The goal is a minimum direct gap of 2.58 eV, within 0.03 eV, for ZnGa4CdO8 (F-43m), and the setting we vary is the pressure. All runs use r2SCAN in GPAW. The geometries were taken from an earlier relaxation with PBEsol. Only the settings 0, 5, 10 and 20 GPa are available for runs, so the search is limited to these.

The first run, at 10 GPa, gives 2.91 eV. This is too high, and a single run does not tell us which way to go, so a second run is made at 20 GPa. It gives 3.16 eV. The linear estimate from the last two runs is about −3.2 GPa. The closest setting we can use is 0 GPa, which yields 2.60 eV. With that, the result sits within the tolerance of the target, and the search closes after three runs.

For reference, all of these runs are collected here in the order in which they were made.

```
pressure (GPa),minimum direct gap (eV)
10,2.91
20,3.16
0,2.60
```